At what share of Si replaced by Sn is the mean nearest-neighbour distance of Si (diamond) equal to 2.3549 Å, within 0.0300 Å? PBE calculations in VASP give the answer. The search is limited to 0, 37.5, 50, 75 and 100 %, as runs at other settings are not possible.

Starting at 37.5 % gives 2.4923 Å. The value is above the target. With one run the direction is unknown, so a second run follows at 75 %. It gives 2.7158 Å.

A straight line through the last two runs reaches the target at about 14 %. The nearest available setting is 0 %, which gives 2.3680 Å. The result lies within the tolerance, so no further run is needed.